We search 13 crystals that contain antimony for a Young's modulus of 24.3 GPa, within 3.0 GPa, calculating one candidate after another with PET-MAD-S 1.6 in UPET 0.3.1. The table shows the volume per atom of every candidate, taken from earlier calculations.

| candidate | volume per atom (Å³) |
|---|---|
| In2SbP (P4/mmm) | 24.616 |
| Al3GaBiSb3 (Pmm2) | 30.067 |
| AlGa2InSb4 (P3m1) | 30.546 |
| K6BiSb (P-6m2) | 44.158 |
| In4Sb3P (Pmm2) | 32.395 |
| In4SbP3 (P-43m) | 27.835 |
| Al2Ga3Sb2As3 (Imm2) | 25.177 |
| NaSnSb (P6_3mc) | 31.270 |
| InPd2Sb (P-6m2) | 20.254 |
| CuPdSnSb (P3m1) | 19.696 |
| AlGa2SbP2 (Imm2) | 22.995 |
| AlGaIn4Sb3As3 (Cm) | 29.638 |
| Ga2InSbP2 (P3m1) | 24.592 |

The choice follows a trend seen for crystals that contain antimony. Earlier results show that a larger volume per atom mostly comes with a lower Young's modulus.

The first calculation, for In4SbP3, gives a Young's modulus of 69.3 GPa. That is too high, so the next pick has a larger volume per atom: In4Sb3P, at 32.395 Å³. It gives 57.7 GPa. A straight line through the last two results puts the target at a volume per atom of about 45.525 Å³. The nearest remaining candidate is K6BiSb, at 44.158 Å³, and it gives 18.9 GPa. Look at the interval first. The rule and the results put the wanted volume per atom between 32.395 Å³ and 44.158 Å³. Then look at what is still untried: none of it lands in that interval. That leaves K6BiSb as the closest result, at 18.9 GPa, after three runs.